Finding the strain along [11-20] under uniaxial stress that gives PtMoS4 (P-6m2) the wanted uniaxial stress

Goal: a uniaxial stress of -1.20 GPa for PtMoS4 (P-6m2), within 0.20 GPa, by tuning the strain along [11-20] under uniaxial stress. Calculations: PBE+D3(BJ) in GPAW. I can only run the calculations at -1.6, -0.8, +0.8 and +1.6 %.

At -1.6 % the result is -1.54 GPa. So far the result is too low. I know that more stretching needs more tensile stress, so the next setting to try was +0.8 %. It gave 0.86 GPa. I picked -0.8 %, between -1.6 % and +0.8 %, because the target lies between their results. It gives -0.78 GPa. No setting hits the target. -1.6 % and -0.8 % are neighbours, and -1.20 GPa lies between their results, but neither is within tolerance. The closest is -1.6 % with -1.54 GPa. A straight line between the two reaches -1.20 GPa at about -1.24 %.

I list every run so far below, in the order in which it was made.

| strain (%) | uniaxial stress (GPa) |
|---|---|
| -1.6 | -1.54 |
| 0.8 | 0.86 |
| -0.8 | -0.78 |